Determination of the thickness of a film with (0001) faces at which NbMo2 (CdI2 type) attains a specified density of states near the Fermi level

For NbMo2 (CdI2 type), runs with PBE in VASP 6.6.1 were used to locate the thickness of a film with (0001) faces that gives a density of states near the Fermi level of 0.907 states/eV per atom ± 0.020 states/eV per atom. The search is restricted to the computed settings, namely 5.6, 8.4, 11.2 and 14 Å.

The run at 5.6 Å, the first of the series, gives 1.261 states/eV per atom. The search began at the end of the range of settings. That result exceeded the target, which leaves settings in only one direction. Accordingly, 8.4 Å followed, with a result of 0.985 states/eV per atom. The change was in the correct direction but too small, so the search continues to 11.2 Å, which gives 0.904 states/eV per atom. This value lies within the tolerance of the target, and the search stops after three runs.